Search for a target effective hole mass among crystals of space group Cm

The search seeks, among 8 crystals of space group Cm, one with an effective hole mass of 0.21 mₑ to within 0.04 mₑ, calculating each candidate in turn with optB88-vdW in CP2K 2026.2. The crystal structures were relaxed beforehand with PBEsol.

Earlier calculations provide the band gap for every candidate, as shown below.

| candidate | band gap (eV) |
|---|---|
| Al2In3BN6 | 1.024 |
| AsP2N5 | 2.572 |
| Sc3Al2BN6 | 2.255 |
| Cd10Se9S | 0.551 |
| Al7GaSb4As4 | 0.531 |
| B2PN | 0.400 |
| As2PN5 | 1.895 |
| Si4SnC5 | 1.167 |

Candidates are selected according to a trend among crystals of space group Cm: earlier results show that a larger band gap mostly goes with a larger effective hole mass.

Si4SnC5 is taken first and gives 0.63 mₑ. To lower the result, Al7GaSb4As4, with a smaller band gap of 0.531 eV, is calculated next: 0.20 mₑ. It is thus the crystal sought, found after two runs.